The target is an elastic constant C11 of 316.7 GPa, within 9.0 GPa, among 16 crystals that contain nickel. Each candidate is calculated separately with PET-OMAD-S in UPET.

The table lists the volume per atom of each candidate from earlier calculations.

| candidate | structure | volume per atom (Å³) |
|---|---|---|
| HfNi2Sn | Heusler | 14.909 |
| CaNi2P2 | I4/mmm | 13.834 |
| Al3CoNiRu | P4mm | 12.105 |
| NiIr3 | P-6m2 | 13.279 |
| TaGaNi2 | Heusler | 12.869 |
| Ni3S2 | R32 | 12.827 |
| Ni3Pb2S2 | R-3m | 17.259 |
| MgNiAs | half-Heusler | 15.662 |
| InNiSb | half-Heusler | 19.864 |
| NiCu | P4/mmm | 10.758 |
| AlNi | R-3m | 12.223 |
| Ni3Se2 | R32 | 14.492 |
| Ni2BrN | P-4m2 | 14.577 |
| ZnNiAu2 | P4/mmm | 14.306 |
| TiNiSi | half-Heusler | 14.030 |
| YNi2 | cubic Laves | 14.711 |

The choice is guided by earlier results for crystals that contain nickel: where the volume per atom is larger, values of elastic constant C11 are mostly lower.

The first candidate is Al3CoNiRu, with an elastic constant C11 of 254.9 GPa.

That is too low, so a crystal with a smaller volume per atom comes next: NiCu, with 10.758 Å³. It gives 314.6 GPa.

This crystal is the one looked for, found after two runs.